## Data for Zr2N2O (P1): minimum direct gap against strain along [001] under uniaxial stress

Calculations with PBE in Quantum ESPRESSO 7.5 were used to determine the strain along [001] under uniaxial stress at which the minimum direct gap of Zr2N2O (P1) reaches 1.93 eV, within 0.01 eV. No settings other than -4.5, -3, -1.5 and 0 % were considered in the calculations.

First, a run at 0 % is performed, giving 1.97 eV. The extreme setting used first gave too high a value. Consequently, only the settings on one side were left to be tried, and the run with −3 % followed, yielding 1.89 eV. A linear estimate through the last two results gives about −1.5 %. The closest available setting, −1.5 %, is used next and yields 1.93 eV. The deviation from the target is within the tolerance. The search was therefore closed.

In the table below, the runs described above are given in chronological order.

```
strain (%)  minimum direct gap (eV)
0                              1.97
−3                             1.89
−1.5                           1.93
```